**Which strain along [100] under uniaxial stress puts the density of HfVRe (Imma) where we want it**

To find the strain along [100] under uniaxial stress that brings the density of HfVRe (Imma) to 14.11 g/cm³ (within 0.01 g/cm³), I ran a series of PBEsol calculations with VASP. Only the following settings are available for the runs: -1, 0, +1 and +2 %.

The run at −1 % is the starting point, and it yields 14.24 g/cm³.

At this point the result is too high. The physics helps here: stretching a crystal usually lowers its density. So 0 % is the sensible next step, and it returns 14.19 g/cm³.

Fitting a straight line to the last two runs suggests +1.6 %. The closest setting on offer is +2 %, and the result is 14.09 g/cm³.

Between 0 % and +2 % the value crosses the target, so +1 % is next. It comes out at 14.14 g/cm³.

Between +1 % and +2 % the result passes through 14.11 g/cm³, yet both land outside the tolerance. There is no setting in between to try. Of the two, +2 % comes closer, giving 14.09 g/cm³. Interpolating linearly, the target would be reached at roughly +1.6 %.